**Biaxial strain in the (001) plane needed for a chosen density in CaCeCuO4 (Aem2)**

The aim here is to find the biaxial strain in the (001) plane at which CaCeCuO4 (Aem2) has a density of 6.055 g/cm³, give or take 0.007 g/cm³. Each run uses LDA in GPAW 26.7.0. For this, the options are -1, -0.5, 0, +0.5 and +1 %, with nothing outside that list.

We start at 0 %, which gives 6.121 g/cm³. +1 % comes next, because the value is too high and stretching a crystal usually lowers its density. This run gives 6.056 g/cm³. That falls within tolerance, which finishes the search in two runs.